For BAs (zinc blende), the question is which share of B replaced by Al brings the transverse speed of sound to 4.223 km/s, within 0.080 km/s. Runs with PBE in VASP 6.6.1 settle it. We are restricted to the settings 0, 25, 50, 75 and 100 %, since these are the only ones for which calculations can be run.

At 0 %, the starting point, the result is 4.950 km/s.

The first run used a setting at one end of the available range, and its value came out too high. Only the settings on one side of it therefore remain, and the next is 25 %, which gives 4.223 km/s.

The target of 4.223 km/s is thus met within the tolerance, and the search ends.